Out of 15 crystals that contain indium, one is sought whose band gap equals 0.549 eV within 0.090 eV. The band gap is computed candidate by candidate with MS2 in VASP. All calculations start from structures that had been relaxed with PBE. For each candidate the mean atomic mass is known in advance, as listed below.

```
candidate,structure,mean atomic mass (u)
InCoAu2Sn,P3m1,137.28
AlGaIn2Se6,P-6m2,80.02
ScAlGaInS6,R3,44.88
Ga3In4P7,R3m,63.23
In2CO,P4/mmm,64.41
AlGaIn2O6,P-6m2,42.23
Ca2InGe,Fmmm,66.90
ZnAlInO4,Imma,38.74
Ga2In2SbP3,Pm,72.97
AlInP2,R3m,50.94
GaInN2,Cm,53.14
Al2GaInO6,Cm,33.45
HfInN2F,P-6m2,68.06
NaIn,C2/m,68.91
AlGaIn2S6,P-6m2,51.87
```

Earlier work on crystals that contain indium links the mean atomic mass to the band gap inversely. Where the mean atomic mass is higher, the band gap mostly falls. This guides the selection. First, Ca2InGe is examined. Its band gap is 0.000 eV. Since the result is too low, a candidate with a lower mean atomic mass is chosen. AlGaIn2S6 has a mean atomic mass of 51.87 u and gives 0.581 eV. This crystal is therefore the one sought, and the search ends.